## A search among sheets that contain zirconium for a given interlayer binding energy

Goal: find, among 8 sheets that contain zirconium, a crystal whose interlayer binding energy is within 0.005 J/m² of 0.230 J/m². The interlayer binding energy of each candidate is calculated separately with PBE+D3(BJ) in GPAW 26.7.0. The table below lists the layer spacing of every candidate, taken from earlier calculations.

```
candidate,form,layer spacing (Å)
ZrAsBr,"turned 180°, As over Br",6.72
ZrTeSe,"turned 180°, Te over Zr",6.67
ZrBrN,"turned 180°, Br over Br",10.21
ZrCl,"parallel, Cl over Cl",9.31
ZrTe2,"turned 180°, Te over Te",7.35
ZrS2,"parallel, S over S",6.27
ZrSeS,"turned 180°, S over Zr",5.99
ZrTiBr2,"parallel, Br over a hollow",9.36
```

The search draws on a trend seen earlier for sheets that contain zirconium: a larger layer spacing mostly comes with a lower interlayer binding energy.

The first candidate is ZrTiBr2, with an interlayer binding energy of 0.358 J/m². That is too high, so a crystal with a larger layer spacing comes next: ZrBrN, with a layer spacing of 10.21 Å. It gives 0.232 J/m². This crystal meets the target of 0.230 J/m², and the search stops here.